## Pressure as a means of setting the lattice parameter a of Ge (diamond)

At which pressure does the lattice parameter a of Ge (diamond) come to 5.5657 Å, to within 0.0100 Å? Calculations with PBE in GPAW are used to answer this. Calculations are available only at the following settings: 0, 2, 4 and 8 GPa.

The search begins at 0 GPa, where the result is 5.7689 Å.

So far the result is too high. It is known that pressure usually shortens the lattice parameters. The search therefore moves to 4 GPa, which yields 5.6581 Å.

Linear estimation from the two latest results suggests a setting of about 7.3 GPa. The nearest one available, 8 GPa, returns 5.5719 Å.

With this result inside the tolerance, the search is complete after three runs.